# Volume per atom of Al3As2P (I-4m2) as a function of strain along [100] under uniaxial stress

Target: a volume per atom of 21.60 Å³ ± 0.01 Å³ for Al3As2P (I-4m2). Setting varied: strain along [100] under uniaxial stress. Method: GFN1-xTB in tblite. Runs are available only at 0, +0.75, +1.5 and +2.25 %.

The first run, at 0 %, gives 21.53 Å³. The current value is too low, and stretching a crystal usually gives it more volume. This points to +1.5 % as the next setting. It gives 21.66 Å³. A straight line through the last two runs reaches the target at about +0.81 %. The nearest available setting, +0.75 %, gives 21.59 Å³. The value falls inside the tolerance, and the search ends here.